**Which of the crystals that contain tungsten has the wanted density**

This search goes through 10 crystals that contain tungsten for a density of 13.299 g/cm³, within 0.300 g/cm³. optB88-vdW calculations in VASP treat one candidate at a time.

Known mean atomic mass of the candidates:

| candidate | mean atomic mass (u) |
|---|---|
| VW2Si3Ge3 (I4mm) | 80 |
| WSnS4 (P-6m2) | 72 |
| WC (P6_3mc) | 98 |
| W7Mo (C2/m) | 173 |
| HfW2Si3Ge3 (I4mm) | 94 |
| TaW2Si3Ge3 (I4mm) | 95 |
| TaCo6W (P-6m2) | 90 |
| W4PI (P4mm) | 149 |
| W2Mo (I4/mmm) | 155 |
| WMoN2 (P6_3/mmc) | 77 |

Earlier results for crystals that contain tungsten show that those with a higher mean atomic mass mostly have a higher density. This guides the choice of candidate. Starting with VW2Si3Ge3 gives 9.142 g/cm³. That is too low, so the next candidate has a higher mean atomic mass: WC, at 98 u. It gives 12.654 g/cm³. The result falls short of the target, so a crystal with a higher mean atomic mass follows. W4PI, with 149 u, gives 13.236 g/cm³. This is the crystal that was looked for, so the search ends.